Search over 9 crystals that contain tin for a minimum direct gap of 0.611 eV, within 0.070 eV. One HSE06@PBE calculation per candidate, run in GPAW 26.7.0. Before the calculations, each structure was relaxed using rVV10. Each candidate's mean atomic mass is known in advance, as follows:

```
candidate           mean atomic mass (u)
GeSnBr4 (P4/nmm)                   85.16
SnO (Pmn2_1)                       67.35
MgGe2SnO4 (P4mm)                   44.03
SnPbO2 (Cm)                        89.48
Sn3Pb3Te3SeS2 (Cm)                125.30
Ge6Sn2Te3Se5 (Pm)                  90.68
NbSn2BiO6 (Pmm2)                   63.53
GeSnO2 (Cmc2_1)                    55.83
GeSnO2 (Cm)                        55.83
```

Earlier results for crystals that contain tin show that those with a higher mean atomic mass mostly have a smaller minimum direct gap. This guides the choice of the next candidate. The search starts at NbSn2BiO6, which gives a minimum direct gap of 2.656 eV. Too high. Sn3Pb3Te3SeS2, whose mean atomic mass is 125.30 u, is higher in mean atomic mass and gives 0.628 eV. That is within the tolerance around the target of 0.611 eV, so this crystal is the answer. The search took two runs.